## A target formation energy among crystals of space group C2/m

We searched 13 crystals of space group C2/m for a formation energy of -0.78 eV/atom (tolerance 0.07 eV/atom), calculating one candidate after another with r2SCAN in VASP. For each candidate, the mean nearest-neighbour distance from earlier calculations is as follows:

| candidate | mean nearest-neighbour distance (Å) |
|---|---|
| Ta6C5 | 2.156 |
| ZnCd2O3 | 2.103 |
| Ge4Sn3Te7 | 3.012 |
| Si3Sn | 2.405 |
| Ti6CN5 | 2.103 |
| Sc2Sn2O7 | 1.972 |
| YScGaN3 | 2.111 |
| Na6ZnSb2 | 3.022 |
| GeSn5Se6 | 2.915 |
| AlGaTe3 | 2.663 |
| WMo3 | 2.733 |
| TaSN | 2.062 |
| ZrHfCo2Ni2Si4 | 2.358 |

The choice is guided by earlier results for crystals of space group C2/m: in these, a larger mean nearest-neighbour distance usually comes with a higher formation energy. For ZnCd2O3, the first candidate, the formation energy is -1.08 eV/atom. The result is below the target, so we moved to Ta6C5, whose mean nearest-neighbour distance is larger at 2.156 Å. It gives -0.75 eV/atom. That identifies the crystal sought, and no further candidates are needed.